**Band gap among crystals that contain selenium**

In this part we want to find which of 13 crystals that contain selenium has a band gap of 1.84 eV, within 0.10 eV. The band gap is calculated for one candidate at a time with mBJ in VASP. The geometries were relaxed first, using r2SCAN, and then kept fixed for these calculations. The table below lists the mean atomic mass of each candidate, which we already know.

| candidate | structure | mean atomic mass (u) |
|---|---|---|
| Mg2SeS | Ima2 | 39.9 |
| MgSc2Se4 | spinel | 61.4 |
| BeCdSeS | Pmm2 | 58.1 |
| Cd2Pb2TeSeS2 | Amm2 | 113.7 |
| CdSe3C | R-3c | 72.3 |
| Cd2SeS | P-6m2 | 84.0 |
| Ga4TeSeS2 | Fmm2 | 68.7 |
| Zn6Te5Se | P31m | 92.4 |
| Hf2Sn2SeS7 | Cm | 74.8 |
| Mg2SeS | F-43m | 39.9 |
| Zn5TeSe4 | I-4m2 | 77.0 |
| MgSe | zinc blende | 51.6 |
| MgZn3SeS3 | R3m | 49.4 |

To pick candidates, we used a trend from earlier results for crystals that contain selenium. There, a higher mean atomic mass mostly comes with a smaller band gap.

The first candidate is CdSe3C, and its band gap comes out as 0.98 eV.

That falls short of the target. Moving to a lower mean atomic mass, we tried BeCdSeS at 58.1 u, which gives 2.66 eV.

From a straight line through the last two results, the target lies at a mean atomic mass of about 65.0 u. The nearest candidate left is MgSc2Se4, with 61.4 u, giving 1.87 eV.

This crystal fits the target of 1.84 eV, and the search ends after three runs.